The aim is to find, among 14 crystals that contain rhodium, a crystal whose Drude plasma energy is 5.8 eV to within 0.1 eV. Candidates were calculated one after another using PBEsol in VASP 6.6.1. For each candidate, the Fermi velocity has already been calculated. These values are collected below.

| candidate | structure | mean Fermi velocity (×10⁵ m/s) |
|---|---|---|
| Rh2P | antifluorite | 8.85 |
| TaCo2Rh | P4/mmm | 3.06 |
| PtRh3 | I4/mmm | 4.11 |
| TaRh3 | Cu3Au type | 5.38 |
| Al2RhRu | Heusler | 7.90 |
| Cu2AgRh | P3m1 | 4.32 |
| AlRh3 | P-6m2 | 2.98 |
| Co2NiRh | P3m1 | 2.79 |
| NiRh2Ru | P3m1 | 3.09 |
| RhBi | NiAs type | 6.32 |
| NiRhRu | I4mm | 3.46 |
| Co2Rh | CdI2 type | 3.12 |
| RhW | P4/mmm | 7.62 |
| AgRh2Ru | P3m1 | 3.00 |

In earlier results for crystals that contain rhodium, crystals with a higher Fermi velocity have mostly shown a higher Drude plasma energy. This observation is used to choose among the candidates. The value obtained for NiRh2Ru, the starting candidate, is 6.4 eV. To lower the result, a candidate with a lower Fermi velocity is needed. Co2NiRh, at 2.79 ×10⁵ m/s, gives 5.8 eV. The result falls within the tolerance, so this crystal is the one that was looked for, and the search ends after two runs.